Problem: which of 10 films that contain antimony has an ionisation energy of 4.6 eV within 0.1 eV? The ionisation energy is calculated one candidate at a time with PBEsol in GPAW. For each candidate, the band gap is available from earlier calculations. The values are these:

| candidate | crystal structure | film | band gap (eV) |
|---|---|---|---|
| Si4SbN3O2(110) | – | 9 Å, Sb at the surface | 0.670 |
| TlSn2SbO6(010) | Amm2 | 5.8 Å | 2.698 |
| InBSb2(11-20) | P3m1 | 4.0 Å | 0.647 |
| Al4SbAs2P(010) | Cm | 10.2 Å | 0.602 |
| Al2SbAs(11-20) | R3m | 4.2 Å | 1.626 |
| Al2InSbAs2(100) | Imm2 | 4.2 Å | 1.407 |
| Al6SbAsP4(010) | Cm | 11.9 Å | 0.558 |
| Al3Sb2As(11-20) | P3m1 | 4.2 Å | 1.531 |
| GaBSb2(11-20) | P3m1 | 4.0 Å | 0.849 |
| BiSbTe4(010) | C2/m | 4.6 Å | 0.372 |

For films that contain antimony, earlier results indicate that the ionisation energy is mostly higher where the band gap is larger. The search uses this as a guide. The first run, on Al2InSbAs2(100), yields 5.2 eV. The result exceeds the target. The next candidate has a smaller band gap: Al6SbAsP4(010) (0.558 eV), giving 5.1 eV. The value is above the target, which calls for a smaller band gap. BiSbTe4(010), at 0.372 eV, gives 4.0 eV. The search ends without a result. From the results so far and the rule that guided the search, the wanted crystal should have a band gap between 0.372 eV and 0.558 eV. No untried candidate lies in this range. The closest result is that of Al6SbAsP4(010), 5.1 eV.